For SiGe7 (P-4m2), the aim is to find the biaxial strain in the (001) plane at which the minimum direct gap comes to 0.893 eV, within 0.008 eV, using r2SCAN calculations in GPAW. Within this work, runs are possible at -2.4, -1.6, -0.8 and 0 % and at no other settings.

First, 0 % is tried, giving 0.740 eV. Because the opening run already used the outermost setting and came out too low, the search could move in one direction only. The next run used -0.8 %, with the result 0.803 eV. A straight line through the last two runs reaches the target at about -1.94 %. The nearest available setting is -1.6 %, and it gives 0.857 eV. Linear estimation from the last two runs gives about -2.13 %. Of the available settings, -2.4 % lies nearest, and it yields 0.895 eV. Since this result is close enough to the target of 0.893 eV, the search ends.